## Selection from crystals of space group R-3m that contain nitrogen by density

Which of 15 crystals of space group R-3m that contain nitrogen has a density of 13.394 g/cm³, within 0.400 g/cm³, is examined here with MACE-MPA-0 in MACE, the density being calculated for one candidate at a time. For all candidates the mean atomic mass is available beforehand, as given below.

| candidate | mean atomic mass (u) |
|---|---|
| Y2In3N5 | 59.23 |
| Hf5CN4 | 96.05 |
| Zr5C2N3 | 52.22 |
| TaNb3N4 | 64.46 |
| V5CN4 | 32.27 |
| GaAl3N4 | 25.84 |
| Nb5CN4 | 53.26 |
| VCoN2 | 34.47 |
| CdSiN2 | 42.13 |
| TiSnN2 | 48.65 |
| Ru2N | 72.05 |
| GaBiN2 | 76.68 |
| Ti3AlN4 | 28.33 |
| Ta5CN4 | 97.28 |
| Sr2N | 63.08 |

For crystals of space group R-3m that contain nitrogen, it is known from earlier results that the density is mostly higher where the mean atomic mass is higher. This relation served as a guide in the search. For VCoN2, the first crystal calculated, the density comes out as 6.941 g/cm³. To raise the result, a crystal with a higher mean atomic mass is selected: GaBiN2 (76.68 u). Its calculation yields 9.510 g/cm³. The result lies below the target. Accordingly, Ta5CN4, whose mean atomic mass of 97.28 u is higher, is calculated next and gives 14.623 g/cm³. The last two results, joined by a straight line, indicate a mean atomic mass of approximately 92.33 u. The candidate closest to this, Hf5CN4 (96.05 u), gives 13.524 g/cm³. This crystal is therefore the one that was sought, and the search was concluded after four runs.